## Searching crystals of space group C222 for a target mean nearest-neighbour distance

Among 13 crystals of space group C222, we seek one with a mean nearest-neighbour distance of 1.7905 Å, allowing a deviation of 0.0300 Å. Each candidate is calculated separately with PET-MAD-S 1.6, using UPET. Each candidate's mean atomic mass was already known, and these values are collected below.

| candidate | mean atomic mass (u) |
|---|---|
| Ti2VWSi8 | 46.3 |
| InPd2Ge | 100.1 |
| RbKMg4As2S2 | 43.6 |
| Ti2VGe6 | 64.7 |
| Zr3HfO8 | 48.3 |
| Ti2NbVSi8 | 38.7 |
| AuHgSn8 | 134.7 |
| Ti2WSi6 | 49.8 |
| HfTi3Si8 | 45.6 |
| V2H | 34.3 |
| Si2GeO6 | 25.0 |
| Ti3SiO8 | 25.0 |
| Ti8SeC2S | 43.2 |

In earlier results for crystals of space group C222, a larger mean nearest-neighbour distance mostly appears together with a higher mean atomic mass, and the search used this relation to decide which candidates to calculate.

1. The search starts with Ti2NbVSi8, whose mean nearest-neighbour distance comes out at 2.5040 Å.
2. That result is too high, so the next candidate is a crystal with a lower mean atomic mass: Si2GeO6, whose mean atomic mass is 25.0 u. It gives 1.6225 Å.
3. Being below the target, this calls for a higher mean atomic mass. The next candidate is therefore V2H, whose mean atomic mass of 34.3 u leads to 1.7736 Å.

This crystal is the one that was looked for, and the search stopped here.